We look for the biaxial strain in the (0001) plane at which the mean nearest-neighbour distance of TiTeSe (P-3m1) reaches 2.638 Å, within 0.001 Å, and answer this with PBE+D3(BJ) calculations in VASP 6.6.1. We restrict the search to -2, -1, 0, +1 and +2 %, since the setup allows runs at these settings only.

The first result is 2.624 Å, at 0 %. The current value is too low, and stretching a crystal usually moves its atoms apart. The next run therefore uses +2 % and returns 2.638 Å. That meets the tolerance, and the search for 2.638 Å ends here.